The goal is a density of 6.09 g/cm³ for MoSi2 (P6_222), within 0.02 g/cm³. We vary the biaxial strain in the (0001) plane and calculate each setting with PBEsol in VASP 6.6.1. Only 0, +1.2, +2.4 and +3.6 % are available as settings for the runs.

The first run, at +1.2 %, gives 6.25 g/cm³. With the value too high, we turn to +3.6 %, because stretching a crystal usually lowers its density. This run gives 6.04 g/cm³. The runs at +1.2 % and +3.6 % enclose the target, so we pick +2.4 % between them and obtain 6.15 g/cm³. No setting reaches 6.09 g/cm³ within the tolerance. The target lies between the results for +2.4 % and +3.6 %, but neither comes close enough. The closest is +3.6 %, with 6.04 g/cm³. A straight line between the two results reaches 6.09 g/cm³ at about +3.1 %.

The following table collects the runs described above in the order in which they were carried out.

```
strain (%)  density (g/cm³)
1.2                    6.25
3.6                    6.04
2.4                    6.15
```